We look for the biaxial strain in the (001) plane at which RbYTeO (Pmm2) has a mean nearest-neighbour distance of 2.5297 Å. A deviation of up to 0.0009 Å is accepted. The calculations use PBEsol in VASP 6.6.1. Calculations are available only at -2.25, -1.5, -0.75 and 0 %.

The first setting tried is −2.25 %. The calculation gives 2.5194 Å.

At this point the value is too low. The relevant fact is that stretching a crystal usually moves its atoms apart. This points to −0.75 % as the next setting. The run gives 2.5303 Å.

This value is close enough to 2.5297 Å. The search ends after two runs.

If we interpolate between the runs, exactly 2.5297 Å corresponds to about −0.833 %.